### Searching crystals that contain silver for a crystal with the shear modulus I need

Among 12 crystals that contain silver, I looked for one with a shear modulus of 13.33 GPa (within 2.00 GPa), calculating the candidates one after another with PBEsol in the unnamed plane-wave code. The table below lists the volume per atom for each candidate, taken from earlier calculations.

```
candidate           volume per atom (Å³)
TaAgPt3 (Cm)                       15.58
Ti4Al5Ag (P4/mmm)                  15.81
GaInAg2S4 (I-4)                    22.38
TiCoAg2 (P4mm)                     14.92
Ag2HgSiTe4 (I-42m)                 30.57
Zn2AlAgSe4 (I-42m)                 23.20
Ba2AgSbO6 (I4/m)                   14.40
ZnAgPt2 (Pmmm)                     14.91
Ag2SiO3 (Pmmn)                     12.60
TaAg5 (C2/m)                       16.68
Zn2AlAgSeS3 (Cm)                   20.70
TiAl2Ag (I-4m2)                    15.96
```

In earlier results for crystals that contain silver, those with a larger volume per atom have mostly had a lower shear modulus, and this guides the choice here.

The first candidate is TiAl2Ag, and its shear modulus comes out at 53.66 GPa.

As the result lies above the target, the search continues with Zn2AlAgSe4, where the volume per atom is larger at 23.20 Å³, and obtains 23.54 GPa.

The result is too high, so a crystal whose volume per atom is larger comes next. That is Ag2HgSiTe4 (30.57 Å³), which gives 14.56 GPa.

That matches the target of 13.33 GPa, and the search ends after three runs.